Aim: find which of 10 crystals of space group C222 that contain oxygen has a lattice parameter a of 5.536 Å, within 0.010 Å. The lattice parameter a is calculated with PET-OMAD-S in UPET, one candidate at a time.

The mean atomic mass is already known for each candidate:

| candidate | mean atomic mass (u) |
|---|---|
| Si2SnO6 | 30 |
| HfSi2O6 | 37 |
| ZrHf2TiO8 | 52 |
| ZrHfSi2O8 | 38 |
| ZrSi2O6 | 27 |
| Zr3TiO8 | 37 |
| Ge2SnO6 | 40 |
| TiSi2O6 | 22 |
| Zr2HfTiO8 | 45 |
| Ti2CO6 | 23 |

Among crystals of space group C222 that contain oxygen, a higher mean atomic mass mostly goes with a larger lattice parameter a, according to earlier results. We use this to choose the next candidate.

The search starts with ZrSi2O6. Result: 5.174 Å.

Below the target. Next candidate: ZrHf2TiO8, with a higher mean atomic mass of 52 u. Result: 5.536 Å.

It matches 5.536 Å within the tolerance. The search ends with this crystal.